## A step-by-step search among crystals that contain molybdenum for a target formation energy

The target is a formation energy of -0.5537 eV/atom, with a tolerance of 0.0300 eV/atom. There are 10 crystals that contain molybdenum to choose from. We calculate them one at a time, with SevenNet-0 in SevenNet 0.13.0. Before we start, let us look at what is known. Earlier calculations provide the mean nearest-neighbour distance of each candidate. The table lists them.

```
candidate          mean nearest-neighbour distance (Å)
YInMoGeS8 (I-4m2)                               2.3155
TaNbMo4 (F-43m)                                 2.7907
TiMoN (R3m)                                     2.0530
Nb5MoN6 (Cmmm)                                  2.0961
TaMoCN (R3m)                                    2.1668
TaWMo (I4mm)                                    2.7497
TaRh6Mo (P-6m2)                                 2.7213
TaMoC2 (P-3m1)                                  2.2430
FeNi2MoP2 (Amm2)                                2.2591
WMo3N4 (C2/m)                                   2.1651
```

Earlier work on crystals that contain molybdenum gives us a hint. If the mean nearest-neighbour distance is larger, the formation energy is mostly higher as well. We follow this hint when choosing. Our first choice is TiMoN. For it we obtain -0.9784 eV/atom. The value lies below the target. The next candidate should have a larger mean nearest-neighbour distance. YInMoGeS8 has 2.3155 Å, and it gives -0.5706 eV/atom. So this crystal matches the target of -0.5537 eV/atom. We can stop the search now.